The density of AlGa2As2P (I-4m2) depends on the biaxial strain in the (100) plane. The setting at which it reaches 4.469 g/cm³, within 0.010 g/cm³, is located here by calculations with PBEsol in VASP. Only the settings -3.6, -2.4, -1.2 and 0 % are accessible to calculation.

The first run, at 0 %, gives 4.395 g/cm³. The value obtained so far is too low. Since stretching a crystal usually lowers its density, the next run is made at -1.2 %, which gives 4.470 g/cm³. The result is thus close enough to the target, and the search is complete after two runs.